## Searching crystals that contain oxygen for a wanted minimum direct gap

The question was which of 12 crystals that contain oxygen had a minimum direct gap of 4.9 eV, within 0.2 eV. We calculated the minimum direct gap one candidate at a time, with PBEsol0 in the unnamed plane-wave code. We did not relax the structures here. That had been done earlier with PBE. The mean atomic mass was already known for every candidate. It is listed below.

```
candidate           mean atomic mass (u)
YAl2BiO6 (I-42m)                   44.78
LuScAl2O6 (P2_1/c)                 36.99
Ca2ZrHfO6 (I4/m)                   44.59
TaAlO4 (Cmc2_1)                    45.32
LaScAl2O6 (P2_1/c)                 33.38
ScAl2InO6 (P2_1/c)                 30.97
KBiO2 (R-3m)                       70.02
SrTi2PbO6 (Pmm2)                   48.65
La2TaPO8 (Cm)                      51.48
YAlO3 (R-3c)                       32.78
WMoO6 (P4mm)                       46.97
Sc2SiGeO7 (Cm)                     27.51
```

The choice followed earlier results for crystals that contain oxygen. In these, the minimum direct gap was mostly smaller where the mean atomic mass was higher.

The first candidate was YAlO3. Its minimum direct gap came out as 7.5 eV.

The result was above the target. We chose SrTi2PbO6, whose mean atomic mass was higher at 48.65 u. It gave 5.0 eV.

This crystal met the target of 4.9 eV. The search ended.